# Density among crystals of space group R3m that contain nitrogen

The question here is which of 13 crystals of space group R3m that contain nitrogen reaches a density of 2.779 g/cm³, give or take 0.200 g/cm³. We calculated the density one candidate at a time, using SevenNet-0 in SevenNet. We already have the mean atomic mass for all candidates. It is given in the following table.

```json
[
  {"candidate": "HfSiGe4N8", "mean atomic mass (u)": 43.51},
  {"candidate": "Ga5SbP2N2", "mean atomic mass (u)": 56.03},
  {"candidate": "SrEuNF", "mean atomic mass (u)": 68.15},
  {"candidate": "Al5SbP2N2", "mean atomic mass (u)": 34.66},
  {"candidate": "Al2PN", "mean atomic mass (u)": 24.74},
  {"candidate": "ZrHf2CN", "mean atomic mass (u)": 94.84},
  {"candidate": "MgSnN2", "mean atomic mass (u)": 42.76},
  {"candidate": "In5SbP2N2", "mean atomic mass (u)": 78.58},
  {"candidate": "ZnCuIN", "mean atomic mass (u)": 67.46},
  {"candidate": "AlBSbN", "mean atomic mass (u)": 43.39},
  {"candidate": "AlB4Sb4N", "mean atomic mass (u)": 57.13},
  {"candidate": "ZrCrCN", "mean atomic mass (u)": 42.31},
  {"candidate": "TiMoN", "mean atomic mass (u)": 52.61}
]
```

Previous results for crystals of space group R3m that contain nitrogen suggest that the mean atomic mass and the density tend to rise together: a higher mean atomic mass mostly means a higher density. We let this guide our choice. We started with HfSiGe4N8, which gives 6.846 g/cm³. The value is above the target, so we picked Al2PN, which has a lower mean atomic mass (24.74 u). Its result is 2.765 g/cm³. Since this is within the tolerance of the target, we can stop here.